## A target volume per atom among crystals that contain sulfur

Which of 15 crystals that contain sulfur has a volume per atom of 26.127 Å³, within 0.500 Å³? To answer this, PBE calculations are run in CP2K 2026.2 on one candidate after another.

The mean atomic mass of every candidate is already known and is listed in the following table.

```
candidate,structure,mean atomic mass (u)
PbSnS2,Cm,98
Ge5Se3S2,C2/m,66
Sn2Pb4TeSeS4,Amm2,117
PtRuS4,Cmmm,71
CaMg2CdS4,Cm,41
ScZn2CuS4,I-42m,46
Pb3SeS2,Immm,127
Na3PSe2S2,Fmm2,40
NaInS2,R-3m,50
CdSn3S4,R-3m,75
Zr2Pb3S7,I4/mmm,86
Hg8Te3Se2S3,Pm,140
SnPb2SeS2,I4mm,113
AlCuMo2S8,P2,45
TlBiS2,R-3m,119
```

The choice was guided by a trend seen in earlier results for crystals that contain sulfur, namely that a higher mean atomic mass mostly comes with a larger volume per atom.

The first calculation is made for TlBiS2 and gives 28.117 Å³. Since the result lies above the target, the next candidate should have a lower mean atomic mass. This is PbSnS2, with 98 u, and its calculation gives 26.241 Å³. The result agrees with the target of 26.127 Å³ within the tolerance, and the search among the crystals ends here.